Sought: a crystal among 12 crystals of space group P4/mmm with a mean nearest-neighbour distance of 2.26 Å, to within 0.03 Å. Calculations use SevenNet-l3i5 in SevenNet 0.13.0, one candidate after another.

Already available for each candidate is its mean atomic mass, as follows.

\begin{tabular}{lr}
\hline
candidate & mean atomic mass (u) \\
\hline
TiTaRu2 & 108 \\
BaCaPb2O6 & 69 \\
Nb2CN & 53 \\
LaAl2BiO6 & 50 \\
Ba2NbAlO6 & 49 \\
SrHfAl2O6 & 42 \\
LaLuGa2S6 & 65 \\
ZrAl & 59 \\
TaWC2 & 97 \\
HfMo3N4 & 65 \\
Cs2HgPBr6 & 98 \\
NaCuF2 & 31 \\
\hline
\end{tabular}

Earlier results for crystals of space group P4/mmm show that those with a higher mean atomic mass mostly have a larger mean nearest-neighbour distance, and this guides the choice. The first calculation, for Cs2HgPBr6, gives 2.93 Å. That lies above the target. Choosing a lower mean atomic mass leads to LaAl2BiO6, at 50 u, which gives 2.06 Å. The last two results, joined by a straight line, suggest a mean atomic mass of about 61 u. Among the remaining crystals, ZrAl at 59 u is closest. It gives 2.98 Å. A linear estimate puts the target near a mean atomic mass of 52 u, so Nb2CN, the nearest remaining at 53 u, comes next. The result is 2.24 Å. This crystal meets the target within the tolerance, which ends the search.